### Which share of In replaced by Al brings In6As5P (Cm) to the target lattice parameter c?

We want the share of In replaced by Al that brings the lattice parameter c of In6As5P (Cm) to 6.9521 Å, allowing 0.0300 Å either way. Calculations with PET-OMat-S in UPET settle this. The settings we can compute are limited to 0, 33.3, 66.7, 83.3 and 100 %.

At 83.3 %, the first run gives 7.0664 Å. We are above the target but do not yet know which way to go, so we also run at 33.3 %. That gives 7.3263 Å. Since the last step made things worse, the next run is on the other side, at 100 %, and it gives 6.9709 Å. This meets the target of 6.9521 Å within the tolerance, so no further runs are needed.